### Target maximum zone-centre phonon frequency without LO shift in crystals of space group Cm

Using PET-OMat-S in UPET, the maximum zone-centre phonon frequency without LO shift is calculated for candidates from 12 crystals of space group Cm in turn until one lies within 20.0 cm⁻¹ of 317.4 cm⁻¹.

Earlier calculations give the bulk modulus for every candidate, as shown in the following table.

| candidate | bulk modulus (GPa) |
|---|---|
| In5Sb2As2P | 44 |
| Hg5SeS4 | 47 |
| Si5Ge7 | 70 |
| ZnCdHg4S6 | 52 |
| BaMg2Al2 | 32 |
| W5Mo3N8 | 332 |
| Ta3NbN4O4 | 221 |
| Zr3HfTi2N6 | 239 |
| Ni3Sn2Sb2 | 98 |
| AlGa2As2N | 81 |
| Ta5NbC2N4 | 292 |
| ZrNb3C2 | 178 |

For crystals of space group Cm, earlier results link a higher bulk modulus with a higher maximum zone-centre phonon frequency without LO shift in most cases. Candidates are picked on that basis.

1. For the first candidate, Ta3NbN4O4, the maximum zone-centre phonon frequency without LO shift comes out as 923.9 cm⁻¹.
2. Above target. Next is BaMg2Al2, chosen for its lower bulk modulus (32 GPa), with the result 319.5 cm⁻¹.

At 319.5 cm⁻¹, BaMg2Al2 reaches the target. In total, two runs were needed.